Among 14 films that contain tellurium, the aim was to find one with an electron affinity of 3.665 eV within 0.040 eV. The electron affinity was calculated for one candidate at a time with r2SCAN in VASP 6.6.1. The geometries used here were taken from earlier relaxations with PBE.

Previously calculated values of the band gap for the candidates are summarised below.

| candidate | crystal structure | film | band gap (eV) |
|---|---|---|---|
| MgPbTeSe(11-20) | R3m | 8.5 Å | 1.927 |
| PbTe(001) | rock salt | 13.1 Å | 1.422 |
| Na2Ag4Te3(110) | – | 8 Å, Ag at the surface | 0.592 |
| Si7Te2S12(110) | – | 14 Å, Te at the surface | 1.902 |
| Ge2SnTe3(010) | Cm | 6.5 Å | 0.573 |
| Cd5Te3Se2(110) | – | 12 Å, Se at the surface | 1.369 |
| Sn3Te2Se(11-20) | P-3m1 | 8.9 Å | 0.788 |
| Sb4Te5Se(010) | C2/m | 4.2 Å | 1.627 |
| TlSbTe2(11-20) | R-3m | 11.2 Å | 0.181 |
| SnPbTeS(11-20) | R3m | 8.8 Å | 1.157 |
| Pb3TeSe2(010) | C2/m | 20.2 Å | 0.645 |
| Ge2SnTeSe2(11-20) | P3m1 | 4.2 Å | 1.227 |
| Cd3TeSeS(100) | Imm2 | 4.4 Å | 1.968 |
| GeSnSb2Te5(010) | Cm | 6.2 Å | 0.808 |

Candidates were selected using the trend found earlier for films that contain tellurium: a larger band gap mostly came with a smaller electron affinity.

1. For Na2Ag4Te3(110), the first crystal calculated, the result was 4.885 eV.
2. The result was too high, so a crystal with a larger band gap was chosen next: Cd3TeSeS(100), with a band gap of 1.968 eV. It gave 3.647 eV.

This crystal was therefore the one sought, and the search ended.